Which of the crystals that contain niobium reaches a target transverse speed of sound

The aim is to find, among 14 crystals that contain niobium, a crystal with a transverse speed of sound of 2.879 km/s within 0.100 km/s. Candidates are calculated one after another with PET-OMat-S in UPET 0.3.1. Below, the mean nearest-neighbour distance of each candidate is given as found in earlier calculations.

| candidate | structure | mean nearest-neighbour distance (Å) |
|---|---|---|
| Nb2CrMo3 | R-3m | 2.698 |
| Ta3NbN4O4 | Cm | 1.965 |
| TiNbCoRu | P4mm | 2.632 |
| ZrTi2Nb2N5 | Cm | 2.127 |
| Ta2Nb3N5 | R-3m | 2.201 |
| NbVN2 | Pmm2 | 2.139 |
| TaNbTe8 | P422 | 2.884 |
| NbN | WC type | 2.247 |
| TaNbW2 | F-43m | 2.809 |
| NbCr2MoN2 | P4mm | 2.052 |
| Hf2NbNiSi4 | Pm | 2.474 |
| TaNb4P5 | P-6m2 | 2.551 |
| TiTaNb2Ni8 | R3m | 2.502 |
| NbSi2C3 | P3m1 | 1.941 |

Earlier results indicate that, for crystals that contain niobium, the transverse speed of sound is mostly lower where the mean nearest-neighbour distance is larger. The choice of candidates follows this pattern. The first candidate is ZrTi2Nb2N5, and its transverse speed of sound comes out as 4.316 km/s. Too high. A larger mean nearest-neighbour distance should help, so TiTaNb2Ni8 (2.502 Å) comes next and yields 3.025 km/s. Next comes TaNb4P5, whose mean nearest-neighbour distance of 2.551 Å is closest to the linear estimate of 2.544 Å. Its result is 4.050 km/s. The rule of thumb did not hold for TaNb4P5, whose result lies further from the target. The mean nearest-neighbour distance alone does not decide the outcome, and the search continues. Since the value is too high, we turn to TaNbTe8, with a larger mean nearest-neighbour distance of 2.884 Å. The result is 1.284 km/s. A linear estimate from the last two results places the target near a mean nearest-neighbour distance of 2.692 Å. The closest remaining candidate is Nb2CrMo3 (2.698 Å), which yields 2.195 km/s. A linear estimate based on the last two results points to a mean nearest-neighbour distance of about 2.558 Å, and TiNbCoRu, the nearest remaining candidate at 2.632 Å, yields 2.925 km/s. This crystal meets the target within the tolerance, which ends the search after six runs.